The aim is to find the pressure that brings the lattice parameter c of WMoSe2S2 (P3m1) to 23.456 Å within 0.020 Å. We calculate this with GFN1-xTB in tblite 0.8.0. We compute this quantity only at 0, 0.5, 1, 1.5 and 2 GPa.

The search begins at 0 GPa, which yields 23.559 Å. Because pressure usually shortens the lattice parameters and the present value is too high, we choose 0.5 GPa as the next setting. It gives 23.443 Å.

The result meets the tolerance, and no further runs are needed. By interpolation between the runs, the exact target of 23.456 Å corresponds to about 0.444 GPa.